Using optB88-vdW in CP2K, the ionisation energy was calculated for one candidate at a time, to find which of 13 films with (11-20) faces reaches 5.35 eV, within 0.10 eV. The band gap of each candidate is known from earlier calculations and listed below.

```
candidate              crystal structure                    film  band gap (eV)
Hf2CN4(11-20)                      P-3m1                   8.8 Å            1.9
ZnSiN2(11-20)                       P3m1                   9.1 Å            1.0
RbLaS2(11-20)                       R-3m                   8.5 Å            2.4
Li2ClF(11-20)                       P3m1                  14.2 Å            5.3
AlInSbN(11-20)                      P3m1                   3.9 Å            1.4
Y6Sc3Al3Se4O14(11-20)                  –  8 Å, Se at the surface            2.4
InAlSb2(11-20)                      P3m1                   6.7 Å            0.6
Si2GeC(11-20)                     P6_3mc                   6.9 Å            0.5
ZnCdTeSe(11-20)                      R3m                   6.4 Å            1.5
CdTe(11-20)                     wurtzite                  13.8 Å            1.3
AlGaAsN(11-20)                      P3m1                   3.6 Å            2.1
Y6Sc3Al3S4O14(11-20)                   –   8 Å, S at the surface            3.0
Y2ScAlO6(11-20)                        –   8 Å, O at the surface            3.6
```

Earlier results for films with (11-20) faces show that those with a larger band gap mostly have a higher ionisation energy. This guides the choice of the next candidate. A first calculation for InAlSb2(11-20) yields an ionisation energy of 5.03 eV. The value falls short, which points to a crystal with a larger band gap. Next is CdTe(11-20) (1.3 eV), giving 5.48 eV. Drawing a straight line through the two most recent results gives a band gap of roughly 1.1 eV. Among those left, ZnSiN2(11-20) (1.0 eV) is nearest, and its result is 5.33 eV. The search is finished: this is the crystal that was sought, found after three runs.